This section identifies which of 12 crystals that contain magnesium reaches a volume per atom of 11.0 Å³ to within 0.7 Å³. Each candidate is calculated in turn with PBE in the unnamed code.

For each candidate, the mean atomic mass is available in advance, as listed below.

| candidate | structure | mean atomic mass (u) |
|---|---|---|
| Mg4V2O9 | P-3c1 | 23 |
| Mg4SiSn3P8 | P3m1 | 46 |
| MgRuO3 | R3c | 35 |
| Mg2Zn3SnSe3S3 | P31m | 58 |
| Li2MgAg | Pmmm | 37 |
| Mg2Hg2TeSe2S | Pm | 96 |
| Mg2ZnCdS4 | Cm | 44 |
| Mg2Zn3CdO6 | C2 | 38 |
| MgSiN2 | R3m | 20 |
| Ca4Mg3Ge4Pb | P-43m | 61 |
| Mg2ZnCdO4 | Amm2 | 36 |
| BaMgGa4 | Pmmm | 73 |

The choice of candidates follows a trend from earlier results for crystals that contain magnesium: a higher mean atomic mass mostly comes with a larger volume per atom. The calculation begins with Mg4SiSn3P8 and yields 24.7 Å³. Being above the target, the result calls for a lower mean atomic mass. The next candidate, MgSiN2 at 20 u, gives 11.1 Å³. It is the crystal that was looked for, and the search ends here.